### Picking one of the crystals that contain cadmium by its longitudinal speed of sound

We search 12 crystals that contain cadmium for a longitudinal speed of sound of 3.3 km/s, allowing a deviation of 0.1 km/s. The calculations, one candidate at a time, use PET-OMAD-S in UPET.

We can use the mean atomic mass, which is already known for all candidates, and which the table below lists.

```
candidate    structure  mean atomic mass (u)
Zn3CdS4          P-43m                  54.6
Cd2TeSe          P-4m2                 107.8
CdCu2Ag         P4/mmm                  86.8
CdS          rock salt                  72.2
CdCu2SnTe4        Aem2                 108.6
Li2ZnCdAs2       P-4m2                  56.9
Cd2SiGeAsP3         P1                  61.7
Cd3SnSe4        P4/mmm                  96.5
Cd4TeSeS2         Amm2                  90.0
Cd4SeS3             Cm                  78.1
Hf2CdAg           P4mm                 144.3
MgAl4CdS8        F-43m                  35.8
```

For crystals that contain cadmium, earlier results suggest that a higher mean atomic mass mostly goes with a lower longitudinal speed of sound. This trend helps us decide which candidate to try next. We begin the search with Cd2SiGeAsP3, obtaining a longitudinal speed of sound of 5.1 km/s. Because the value is above the target, we look for a higher mean atomic mass and take CdCu2SnTe4 (108.6 u). Its result is 3.3 km/s. With this result the search is over, because this crystal is the one being sought.